Calculations with LDA, done in SIESTA, are used to find the biaxial strain in the (10-10) plane at which the minimum direct gap of Cs2Cd2Br3Cl3 (P-6m2) comes to 2.82 eV, within a tolerance of 0.01 eV. These calculations start from structures that had already been relaxed with PBE. For reference, the available settings are 0, +1, +2 and +3 %, and no others.

We begin at 0 %, which gives 2.93 eV. A value above the target at the outermost setting leaves settings on one side only. The next, +2 %, yields 2.85 eV. A linear estimate based on the two most recent runs points to about +2.8 %. Running at the nearest setting, +3 %, gives 2.80 eV. No setting meets the target of 2.82 eV. The neighbouring settings +2 % and +3 % give results on either side of it, and both fall outside the tolerance. Of these, +3 % comes closest at 2.80 eV. Interpolating linearly, the target would be reached at about +2.6 %.